The question was at which share of P replaced by Sb the mean nearest-neighbour distance of BP (zinc blende) would reach 2.1124 Å, within 0.0200 Å. Calculations with PBE in VASP 6.6.1 were used to answer it. Calculations could be performed at 0, 25, 50, 75 and 100 %, and at these settings alone.

At 50 %, the first calculation yielded 2.0810 Å. As the result lay below the target and the direction was not yet known, a second run was made at 75 %. This gave 2.1235 Å. It fell within the tolerance, so the search stopped at this point. Between the runs, a value of exactly 2.1124 Å was estimated to lie at about 68.5 %.